Using LDA in SIESTA, the longitudinal speed of sound is calculated candidate by candidate until one of the 12 crystals that contain silicon comes within 0.20 km/s of 13.95 km/s. For each candidate, the table gives the mean atomic mass, which is known beforehand.

```
candidate	structure	mean atomic mass (u)
NbNiSi	half-Heusler	59.9
MgSiN2	P3m1	20.1
SiSn	rock salt	73.4
SnSiO4	F-43m	35.1
MgSiN2	I-42d	20.1
LiCo2Si	Heusler	38.2
SrSi2	R-3m	47.9
Zn2Si	antifluorite	52.9
SiC3	P-4m2	16.0
IrSi2	fluorite	82.8
Mg2SiGeO6	C2/m	24.5
Mg2SiGeAs4	I-4	56.1
```

Guided by earlier results for crystals that contain silicon, the search assumes that a higher mean atomic mass mostly means a lower longitudinal speed of sound. Starting with Mg2SiGeAs4, the calculation gives 4.97 km/s. With the result too low, MgSiN2 (P3m1) follows, having a lower mean atomic mass of 20.1 u. It gives 9.35 km/s. Since the value is below the target, a candidate with a lower mean atomic mass is chosen: SiC3, at 16.0 u. Its result is 13.98 km/s. With this result, the search has found its crystal.